The question is at which pressure the maximum zone-centre phonon frequency without LO shift of Ge2TeSe (P4/mmm) reaches 103.6 cm⁻¹, within 0.7 cm⁻¹. We answer it with LDA calculations in CP2K. The runs can only be carried out at the following settings: 0, 0.5, 1, 1.5 and 2 GPa.

We begin with 0 GPa, which yields 101.8 cm⁻¹.

Because the opening run was made at an extreme setting and already gave a value that is too low, the search can only move in one direction. We continue with 0.5 GPa, which yields 105.2 cm⁻¹.

Between 0 GPa and 0.5 GPa there is no further setting to try. Their results bracket the target of 103.6 cm⁻¹, but neither lies within the tolerance, so the search stops here. We report 0.5 GPa as the closest, with 105.2 cm⁻¹, and note that a linear interpolation places the target at about 0.26 GPa.